For MoSb (zinc blende), which volume per atom gives a pressure of 2.6 GPa, within 0.4 GPa? Each run is a PBE calculation in VASP. The calculations can be done at 27.147, 27.577, 28.153, 28.726, 29.301, 29.876, 30.737 and 31.599 Å³ and at no other setting.

At 27.577 Å³, the first run gives 3.5 GPa. Because a smaller volume means a higher pressure and the current value is too high, the next setting to try is 29.876 Å³. This yields -2.8 GPa. From the last two runs, a straight line puts the target at about 27.91 Å³. At 28.153 Å³ the value is 1.6 GPa. The search ends without a match. The target 2.6 GPa falls between the results for 27.577 Å³ and 28.153 Å³, two neighbouring settings. Neither lies within the tolerance. 27.577 Å³ comes closest, at 3.5 GPa. Linear interpolation puts the target near 27.85 Å³.